## Control of the mean nearest-neighbour distance of CuIr (WC type) by biaxial strain in the (0001) plane

We sought the biaxial strain in the (0001) plane at which the mean nearest-neighbour distance of CuIr (WC type) reaches 2.6732 Å, within 0.0005 Å, using PBE calculations in SIESTA. The accessible settings are restricted to 0, +0.75, +1.5 and +2.25 %.

We started at 0 % and obtained 2.6746 Å. The search began at an extreme setting. That run gave a value above the target. All remaining candidates therefore lie on one side. The next run, at +1.5 %, gives 2.6688 Å. The target lies between the results at 0 % and +1.5 %, so the next run was at +0.75 %, between them. It gave 2.6723 Å. The search ends without a suitable setting. The neighbouring settings 0 % and +0.75 % bracket the target of 2.6732 Å. Both results lie outside the tolerance. The nearer result is 2.6723 Å, obtained at +0.75 %. Linear interpolation places the target at about +0.46 %.